**Which pressure brings the lattice parameter a of Co2Ni2SiGe (P3m1) to its target value**

At what pressure does the lattice parameter a of Co2Ni2SiGe (P3m1) come to 3.888 Å, within 0.002 Å? To answer this, we ran calculations with PBEsol in VASP at a sequence of settings. The calculations could only be carried out at 0, 2.5, 5 and 7.5 GPa, so the answer has to be read from these settings.

The search opened with a run at 0 GPa, which gave 3.900 Å.

Since pressure usually shortens the lattice parameters, and the value found so far was too high, the search shifted to 5 GPa, where the result was 3.876 Å.

Drawing a straight line through the two most recent results puts the target near 2.5 GPa. We therefore chose 2.5 GPa, which is as close as the settings allow, and found 3.888 Å.

The result matches the target of 3.888 Å within the tolerance, and with three runs made the search was finished.